### Target density of states near the Fermi level among crystals that contain tellurium

Calculations with PBE in ABINIT 10.8.3 were made, one candidate at a time, to find which of 11 crystals that contain tellurium had a density of states near the Fermi level of 0.85 states/eV per atom within 0.02 states/eV per atom. The structures used here came from an earlier relaxation with PBE+D3(BJ). The table below lists the known mean atomic mass of each candidate.

```
candidate     structure  mean atomic mass (u)
TaTeS             P-6m2                113.54
VPtTe2Se2          P2/m                109.86
TaPtTe2Se2         P2/m                131.53
VTe2          CdI2 type                102.05
ZrTeSe            P-6m2                 99.27
BiTe        zinc blende                168.29
BiTe               R-3m                168.29
Sn2TeS3            P3m1                 76.87
IrTe2         CdI2 type                149.14
NbWTe4               Cm                131.19
ZrSnTe4            P3m1                120.06
```

The candidates were ordered using earlier results for crystals that contain tellurium: in those, a higher mean atomic mass mostly meant a higher density of states near the Fermi level.

The calculation for TaPtTe2Se2, taken first, gave 0.60 states/eV per atom. The result was too low. Next came BiTe (zinc blende), with a higher mean atomic mass of 168.29 u, which gave 0.84 states/eV per atom. The crystal sought had been found, after two runs.